Goal: find a crystal among 11 crystals that contain hafnium with a refractive index of 2.40 ± 0.05. Each candidate gets its own r2SCAN+D3(BJ) run in the unnamed plane-wave code. Here is the band gap for each candidate, taken from earlier calculations.

```
candidate,structure,band gap (eV)
HfGeO4,I4_1/amd,5.1
HfSiS4,I4_1/amd,2.1
HfZnF6,R-3,6.9
HfSiO4,I4_1/amd,6.0
HfSiSe4,I4_1/amd,1.1
La2MgHfO6,R-3,4.9
HfGe2N4,I-42d,3.2
MgHfO3,R-3,5.6
ZrHf2S6,P-3m1,1.2
HfGeO4,P6_3mc,5.2
HfZnO3,R-3,4.7
```

For crystals that contain hafnium, previous results show the refractive index is mostly lower where the band gap is larger. We use this to pick the next candidate.

The first run is for HfGeO4 (P6_3mc): 1.49. That's too low, so next is a crystal with a smaller band gap: ZrHf2S6, at 1.2 eV. It gives 2.78. A straight line through the last two results puts the target at a band gap of about 2.4 eV. Among the remaining candidates, HfSiS4 comes nearest, at 2.1 eV. It gives 2.75. That's too high, so next is a crystal with a larger band gap: HfGe2N4, at 3.2 eV. It gives 2.56. The last two results, joined by a straight line, point to a band gap of about 4.1 eV. Among the candidates left, HfZnO3 is nearest, with 4.7 eV, and gives 2.08. Nothing found after five runs. The goal was 2.40, and the results point to a band gap somewhere between 3.2 eV and 4.7 eV. No candidate left to try sits in that range. The nearest value came from HfGe2N4, with 2.56.